The target is a mean nearest-neighbour distance of 2.579 Å for ZrHfSe2S2 (P3m1), with a tolerance of 0.001 Å. The biaxial strain in the (0001) plane is varied, and each setting is calculated with LDA+SOC in the unnamed code. Only the values -1.2, 0, +1.2 and +2.4 % can be sampled in the calculations.

The starting point is -1.2 %. It gives 2.554 Å. The value is too low at this point. We moved to 0 %, since stretching a crystal usually moves its atoms apart. The new value is 2.562 Å. From a straight line through the last two points, the target lies at about +2.6 %. The run at +2.4 % gives 2.579 Å. This value is close enough to the target. The search is complete after three runs.